# Control of the elastic constant C33 of Al2SbAs (P-4m2) by biaxial strain in the (001) plane

We determine, with PBEsol in Quantum ESPRESSO 7.5, the biaxial strain in the (001) plane at which Al2SbAs (P-4m2) attains an elastic constant C33 of 83 GPa to within 1 GPa. Calculations are available only at -0.75, 0, +0.75 and +1.5 %.

A first calculation at 0 % yields 92 GPa.

The result lies above the target. To find the direction, we calculate at +1.5 % and obtain 83 GPa. This is within tolerance, and the search ends.